**Finding the biaxial strain in its plane at which GaInSe2 (single layer) reaches a target film height**

For GaInSe2 (single layer), which biaxial strain in its plane brings the film height to 5.023 Å, within 0.006 Å? We calculate it with r2SCAN, using GPAW. Only 0, +0.75, +1.5 and +2.25 % are possible settings for a run here.

We start at 0 % and get 5.067 Å. The first run used an end of the available range and gave a value above the target. Only settings on one side remain, so +1.5 % is run next. It gives 5.012 Å.

The target lies between the results at 0 % and +1.5 %, so we try +0.75 % in between. It gives 5.040 Å. So the search ends without a match. +0.75 % and +1.5 % are adjacent settings that bracket 5.023 Å, but neither is close enough. Of the two, +1.5 % is closer, giving 5.012 Å. A linear estimate puts the crossing at about +1.21 %.

For reference, the table collects all runs from above in the order they were carried out.

```
strain (%)	height (Å)
0	5.067
1.5	5.012
0.75	5.040
```